## Finding a target band gap among crystals of space group Pa-3

This part of the data set asks which of 9 crystals of space group Pa-3 has a band gap of 2.237 eV, within 0.200 eV. The band gap is calculated for one candidate at a time with AM05 in VASP. The following table collects the mean nearest-neighbour distance of the candidates, as found in earlier calculations.

| candidate | mean nearest-neighbour distance (Å) |
|---|---|
| MgO2 | 1.68 |
| SiO2 | 1.82 |
| MoTe2 | 2.75 |
| WTe2 | 2.71 |
| SnTe2O6 | 1.91 |
| TaTe2 | 2.78 |
| NbTe2 | 2.79 |
| ReTe2 | 2.66 |
| SnSe2O6 | 1.76 |

Within crystals of space group Pa-3, previous results show an opposite trend between the two properties: as the mean nearest-neighbour distance increases, the band gap mostly decreases. The next candidate is chosen with this in mind.

The search begins with ReTe2, which gives 0.000 eV. Too low, so the next choice is SiO2, whose mean nearest-neighbour distance is smaller (1.82 Å). The result is 4.451 eV. The last result is too high, so a crystal with a larger mean nearest-neighbour distance is next: SnTe2O6, whose mean nearest-neighbour distance is 1.91 Å. It gives 3.402 eV. The closest result in this search was 3.402 eV, for SnTe2O6. According to the results and the rule used to choose candidates, the wanted crystal would need a mean nearest-neighbour distance between 1.91 Å and 2.66 Å. Among the candidates not yet tried, none lies in that range, so the search closes without a match.